Calculations with PBE in Quantum ESPRESSO 7.5 are carried out at several values of the biaxial strain in its plane until the electron affinity of SnS2 (single layer) lies within 0.007 eV of 5.298 eV. Calculations are available at the following settings only: 0, +0.75, +1.5 and +3 %.

At +1.5 %, the starting point, the result is 5.330 eV.

With the value too high and only one run available, the direction is unknown, and a second run at +0.75 % returns 5.295 eV. That result lies within the tolerance, and the search is complete.